This section determines, by rev-vdW-DF2 calculations in Quantum ESPRESSO 7.5, the pressure for which the lattice parameter a of TiAlGeN (P-6m2) is 3.0653 Å, within 0.0030 Å. Runs are restricted to the settings 0, 1.5, 3 and 6 GPa.

At 0 GPa, the first run yields 3.0866 Å.

At this stage the result was too high. It is known that pressure usually shortens the lattice parameters. Accordingly, the search moved to 1.5 GPa, where the calculated value was 3.0665 Å.

As this is within the tolerance of the target value, no further runs were made. The search required two runs.